**Search over biaxial strain in the (010) plane for a chosen volume per atom of CuAu2Sn3 (Cm)**

At which biaxial strain in the (010) plane does the volume per atom of CuAu2Sn3 (Cm) come to 21.194 Å³, within 0.030 Å³? Calculations with r2SCAN in VASP answer this. At present, the runs are limited to -3, -2, -1 and 0 %.

A first calculation at 0 % yields 21.572 Å³. It is known that stretching a crystal usually gives it more volume. With the current value too high, the next setting is -1 %, and it gives 21.383 Å³. By a linear estimate from the last two runs, the target lies at about -2.0 %. Running at -2 %, the nearest available setting, gives 21.195 Å³. This is within the tolerance, so the search ends here.